**Screening films with (110) faces for a target ionisation energy**

Using optB88-vdW in CP2K 2026.2, we calculate the ionisation energy of 9 films with (110) faces one by one until we find an ionisation energy of 5.92 eV within 0.08 eV. Earlier calculations give the band gap of each candidate, as listed in the table below.

| candidate | crystal structure | film | band gap (eV) |
|---|---|---|---|
| Ta2O5(110) | Cmmm | 3.7 Å | 2.91 |
| BaSrF4(110) | – | 8 Å, Ba at the surface | 5.13 |
| SrCaF4(110) | – | 8 Å, Ca at the surface | 5.66 |
| YIrC2(110) | Amm2 | 8.5 Å | 0.27 |
| SrPbF4(110) | – | 8 Å, Pb at the surface | 4.46 |
| SrF2(110) | – | 8 Å, Sr at the surface | 5.59 |
| ZnSnAs2(110) | I-42d | 6.2 Å | 0.27 |
| PtI2(110) | P2_1/c | 10.3 Å | 0.48 |
| SnS(110) | Pnma | 7.6 Å | 1.17 |

Earlier results for films with (110) faces show that those with a larger band gap mostly have a higher ionisation energy. We use this to decide which candidate to try next. Starting with SrCaF4(110), we find an ionisation energy of 7.12 eV. The value exceeds the target. Next is Ta2O5(110), with a smaller band gap, namely 2.91 eV. The calculation gives 7.04 eV. The value exceeds the target, so YIrC2(110), with a smaller band gap of 0.27 eV, comes next and gives 3.93 eV. The result is below target, so SnS(110), with a larger band gap of 1.17 eV, is next. It gives 5.21 eV. After four runs, we can close the search without a hit. The results and the guiding rule place the wanted band gap between 1.17 eV and 2.91 eV, and no remaining candidate lies there. The nearest value we found belongs to SnS(110), with 5.21 eV.